The density of ZnGeO3 (C2/c) is to be brought to 4.81 g/cm³, within 0.03 g/cm³, by choice of the strain along [001] under uniaxial stress. Runs at several settings are calculated with PET-OMat-S in UPET 0.3.1. The runs are restricted to 0, +1.2, +2.4 and +3.6 %.

A first run at 0 % gives 4.94 g/cm³. Because stretching a crystal usually lowers its density, a value that is too high indicates on which side the next setting should lie. The setting +2.4 % was taken and yielded 4.82 g/cm³. Since the tolerance is satisfied, the search stops at this point, after two runs.